A target effective electron mass among crystals of space group Cm

The aim is to find which of 13 crystals of space group Cm has an effective electron mass of 0.326 mₑ to within 0.009 mₑ. Candidates are taken one at a time and calculated with PBE in the unnamed code.

We start from results that are already available. Earlier calculations give the following values of band gap for the candidates.

| candidate | band gap (eV) |
|---|---|
| Sc3AlGa2N6 | 2.4 |
| ScAl2GaB2N6 | 2.7 |
| Sc2Ga3InN6 | 1.1 |
| AlGa2InS6 | 1.0 |
| AlGa2InSe6 | 0.5 |
| Al2GaInN4 | 1.8 |
| MgZnO2 | 1.9 |
| Zn7HgSe2S6 | 1.2 |
| In4BrCl3 | 1.4 |
| YGa2InN4 | 0.6 |
| Si3Ge2SnN8 | 1.7 |
| Cd7HgSe2S6 | 0.6 |
| AlGa2InO6 | 2.1 |

To choose among the candidates, we relied on a trend seen in earlier results for crystals of space group Cm: a larger band gap mostly comes with a larger effective electron mass.

We start with AlGa2InO6, which gives 0.251 mₑ. To bring the value up, we take Sc3AlGa2N6, which has a larger band gap (2.4 eV). This gives 0.323 mₑ. That is within tolerance: Sc3AlGa2N6 gives 0.323 mₑ, against a target of 0.326 mₑ.